### The electronic permittivity of crystals of space group I4_1/amd that contain oxygen: locating a chosen value

Which of 12 crystals of space group I4_1/amd that contain oxygen has an electronic permittivity of 3.90, within 0.07? The electronic permittivity is calculated with PBEsol in VASP for one candidate at a time. Earlier calculations provide the band gap for every candidate, as collected in the following table.

| candidate | band gap (eV) |
|---|---|
| MgZnO2 | 1.85 |
| YTaO4 | 4.36 |
| SiO2 | 6.03 |
| ZrTiO4 | 3.43 |
| LuVO4 | 2.86 |
| CeO2 | 1.73 |
| MgWO4 | 4.36 |
| ScAsO4 | 3.63 |
| SrCrO4 | 2.38 |
| LiYO2 | 4.31 |
| LuTaO4 | 4.23 |
| NaScO2 | 3.47 |

For crystals of space group I4_1/amd that contain oxygen, earlier results indicate that the electronic permittivity is mostly lower where the band gap is larger. The search uses this as a guide.

Calculated first, SiO2 gives 3.26.

With the result below the target, YTaO4 is chosen for its smaller band gap of 4.36 eV. It gives 3.95.

Since this is within the tolerance of the target value, this crystal is the one that was looked for, found after two runs.